Ionisation energy of films with (11-20) faces: search for a target value

Calculations with r2SCAN in the unnamed code determine the ionisation energy of 9 films with (11-20) faces, one at a time, until one comes to 4.76 eV, within 0.05 eV.

Earlier calculations give the band gap for every candidate, as listed below.

```
candidate            crystal structure                    film  band gap (eV)
AlGaBi2(11-20)                    P3m1                   8.9 Å          0.893
AlInP2(11-20)                     P3m1                  14.0 Å          1.616
Sr3Ca2PbCl12(11-20)                  –  8 Å, Ca at the surface          4.539
ZnHg2SeS2(11-20)                  P3m1                   8.3 Å          1.310
Si3Sn(11-20)                       R3m         6.1 Å, H-capped          1.672
K2PtC2(11-20)                    P-3m1                   7.8 Å          0.462
GeSn3(11-20)                      P3m1         4.5 Å, H-capped          2.530
Al3InSb3As(11-20)                  R3m                  13.0 Å          0.555
Si2Ge3Sn(11-20)                   P3m1         4.1 Å, H-capped          2.299
```

The choice among films with (11-20) faces is guided by earlier results. Within films with (11-20) faces, a larger band gap mostly comes with a higher ionisation energy.

1. First, AlInP2(11-20) is calculated: 5.53 eV.
2. With the value too high, the next candidate is Al3InSb3As(11-20), with a smaller band gap (0.555 eV). It yields 4.83 eV.
3. Since the value is above the target, K2PtC2(11-20) is chosen for its smaller band gap of 0.462 eV. Its result is 2.63 eV.

Over three runs, no crystal with the wanted band gap was found. The rule guiding the search, together with the results, puts this value between 0.462 eV and 0.555 eV. None of the untried candidates lies in that interval. Al3InSb3As(11-20) came closest, at 4.83 eV.